We want to know at which pressure the band gap of Ba2ZrSnO6 (Fm-3m) comes to 4.42 eV, give or take 0.02 eV. The calculations were done with AM05 in Quantum ESPRESSO. I should say that runs are possible at 0, 1.5, 3 and 4.5 GPa and at nothing in between.

The first run, at 0 GPa, gave 4.08 eV. The first run was at one end of the available settings, and its result came out too low. That leaves only the settings on one side, so the next run used 3 GPa, which gives 4.31 eV.

Drawing a straight line through the last two results puts the target at roughly 4.4 GPa. The closest setting I could use was 4.5 GPa, and it gave 4.41 eV. That meets the target within the tolerance, so there was no need to go further. In all, the search used three runs.